### Determination of the strain along [010] under uniaxial stress that gave MgGeO3 (Cmcm) the wanted density

At which strain along [010] under uniaxial stress does the density of MgGeO3 (Cmcm) come to 5.163 g/cm³, within 0.004 g/cm³? PBEsol calculations in the unnamed code were used to find out. Runs were restricted to 0, +0.75, +1.5 and +2.25 %.

At +1.5 %, the initial run yielded 5.191 g/cm³. Because stretching a crystal usually lowers its density, and because the value so far was too high, the search continued with +2.25 %. This run gave 5.163 g/cm³. This satisfied the target value, 5.163 g/cm³, within the tolerance. The search was stopped after two runs.